### Control of maximum zone-centre phonon frequency without LO shift in NbAlO4 (Cmmm) by biaxial strain in the (010) plane

We determine the biaxial strain in the (010) plane at which the maximum zone-centre phonon frequency without LO shift of NbAlO4 (Cmmm) reaches 769.14 cm⁻¹ to within 2.00 cm⁻¹, using PBE calculations in VASP. The search is restricted to the discrete settings 0, +0.8, +1.6 and +2.4 %.

The first calculation, at 0 %, gives 799.44 cm⁻¹. With the extreme setting yielding an excessive value in the first run, the remaining candidates all lie on a single side. The subsequent calculation at +0.8 % returns 782.72 cm⁻¹. The last two runs, joined by a straight line, indicate a setting of about +1.45 %. The nearest available choice is +1.6 %, returning 768.88 cm⁻¹. This value meets the target within the tolerance, and no further calculations are required.